### Choice of the pressure for a wanted lattice parameter c in K3Bi (P6_3/mmc)

The pressure is sought at which the lattice parameter c of K3Bi (P6_3/mmc) reaches 10.822 Å, within 0.060 Å. This is answered by calculations with r2SCAN in VASP. Calculations can be carried out at 0, 1, 2 and 4 GPa, and at no other settings.

The first run is made at 4 GPa. It gives 10.099 Å. 2 GPa is chosen next. The reason is that the current value is too low and pressure usually shortens the lattice parameters. The run at 2 GPa gives 10.441 Å. A straight line through the last two results points to about -0.2 GPa. The closest available setting, 0 GPa, gives 10.957 Å. Between 0 GPa and 2 GPa, the target is crossed. Next, 1 GPa is chosen. The result is 10.666 Å. Between 0 GPa and 1 GPa, no further settings are available. The target of 10.822 Å falls between their results, but neither is within the tolerance. The closer value, 10.957 Å, is given by 0 GPa. By a straight line between the two results, the target would be reached at about 0.5 GPa.

A summary of every run is given in the following table, in the order of calculation.

```
pressure (GPa),c (Å)
4,10.099
2,10.441
0,10.957
1,10.666
```